For AlGaIn4N6 (P3), the shear strain between [11-20] and [1-100] is sought that yields a band gap of 0.33 eV, with a tolerance of 0.01 eV. Answers are obtained from PBEsol calculations carried out with Quantum ESPRESSO 7.5. In the present work, only the settings 0, +1.5, +3 and +4.5 % were accessible to calculation.

An initial calculation at 0 % yields 0.40 eV.

A result that is too high at the outermost setting leaves only one direction open. The subsequent run therefore used +1.5 %, for which the value was 0.36 eV.

A linear estimate from the last two runs gives about +2.6 %. The nearest setting that can be used is +3 %, yielding 0.33 eV.

The value thus meets the target of 0.33 eV within the stated tolerance, and the search ends here after three runs.